Finding a crystal with the right maximum zone-centre phonon frequency without LO shift among crystals of two elements

Among 9 crystals of two elements, we are looking for one with a maximum zone-centre phonon frequency without LO shift of 145.0 cm⁻¹, within 20.0 cm⁻¹. We compute the maximum zone-centre phonon frequency without LO shift for one crystal after another, using rev-vdW-DF2 in VASP.

Each candidate's mean nearest-neighbour distance is already known from earlier calculations, and the table collects them:

| candidate | structure | mean nearest-neighbour distance (Å) |
|---|---|---|
| MoSe2 | R3m | 2.5396 |
| SnSe2 | CdI2 type | 2.7464 |
| BAs | P3m1 | 1.9565 |
| HfSe2 | P6_3/mmc | 2.6939 |
| Li2S | antifluorite | 2.4660 |
| LaZn3 | Cu3Au type | 3.1416 |
| ZnAu | CsCl type | 2.7401 |
| CoO2 | CdI2 type | 1.8669 |
| SrGa2 | P6/mmm | 2.8105 |

To choose the next candidate, we lean on earlier results for crystals of two elements, which show that those with a larger mean nearest-neighbour distance mostly have a lower maximum zone-centre phonon frequency without LO shift.

First up is SrGa2, with a maximum zone-centre phonon frequency without LO shift of 220.9 cm⁻¹. Too high. LaZn3, whose mean nearest-neighbour distance is 3.1416 Å, is larger in mean nearest-neighbour distance and gives 148.1 cm⁻¹. This is the crystal we were looking for, so the search ends here.